LDA calculations in CP2K are used to find, among 10 crystals of space group R32, one with a band gap of 2.03 eV. A result within 0.10 eV counts as a match. Candidates are calculated one by one. Structures were relaxed beforehand with PBEsol.

The mean atomic mass of each candidate is already known and listed below.

```
candidate,mean atomic mass (u)
LaSc3B4O12,25.45
YInO3,50.34
La3AlO6,53.97
LaScO3,46.37
LaCo3B4O12,27.55
Sc3AlO6,25.78
Zr2CdHgS6,68.78
ScAlO3,23.99
AlIn3O6,46.74
V2Al3As3,50.95
```

Earlier data on crystals of space group R32 link the mean atomic mass to the band gap. A higher mean atomic mass there mostly means a smaller band gap. This directs the search.

Starting with ScAlO3 gives 4.28 eV. The result is above the target. The next candidate should have a higher mean atomic mass. LaScO3, at 46.37 u, gives 3.68 eV. This is too high. A crystal with a higher mean atomic mass is next: Zr2CdHgS6, with 68.78 u. It gives 0.70 eV. Linear estimate from the last two results: mean atomic mass of about 58.78 u. Nearest remaining candidate: La3AlO6, at 53.97 u. Result: 3.55 eV. This search ends with no crystal found. It used four runs. The wanted mean atomic mass is expected between 53.97 u and 68.78 u, based on the results and the search rule. The candidates not yet computed all fall outside that range. The best result is 0.70 eV, obtained for Zr2CdHgS6.